Selection of a crystal by formation energy from crystals of space group Pm

The task was to identify which of 10 crystals of space group Pm has a formation energy of −0.88 eV/atom within 0.03 eV/atom. The formation energy was computed successively for individual candidates with PBE+D3(BJ) in VASP.

The following table gives the known mean atomic mass of each candidate.

<table>
<tr><th>candidate</th><th>mean atomic mass (u)</th></tr>
<tr><td>Hf2W2SeS7</td><td>85.7</td></tr>
<tr><td>WMo3Te2S6</td><td>76.6</td></tr>
<tr><td>NbBiSe2S2</td><td>87.3</td></tr>
<tr><td>Mo3SnTe8</td><td>118.9</td></tr>
<tr><td>W3MoTe2Se5S</td><td>110.8</td></tr>
<tr><td>Bi4Se3SCl4</td><td>103.9</td></tr>
<tr><td>VBiSe2S2</td><td>80.3</td></tr>
<tr><td>GaInBi4Sb2Te12</td><td>139.8</td></tr>
<tr><td>Ti4TeSe6S</td><td>68.7</td></tr>
<tr><td>Sn4Te5SeS2</td><td>104.7</td></tr>
</table>

Earlier results establish a tendency within crystals of space group Pm: those with a higher mean atomic mass mostly have a higher formation energy. The candidates were chosen with this in mind. The calculation for VBiSe2S2, taken first, gives −0.47 eV/atom. Since the result is too high, Ti4TeSe6S, whose mean atomic mass is lower at 68.7 u, was calculated next, giving −0.97 eV/atom. A straight line through the two most recent results meets the target at a mean atomic mass near 70.8 u. The nearest remaining candidate, WMo3Te2S6 with 76.6 u, gives −0.76 eV/atom. With the target set at −0.88 eV/atom, the search did not yield a matching crystal. The rule applied throughout, together with the results obtained, constrains the mean atomic mass of the wanted crystal to lie between 68.7 u and 76.6 u. None of the candidates not yet examined falls in this window, and the best approximation remains Ti4TeSe6S, with −0.97 eV/atom.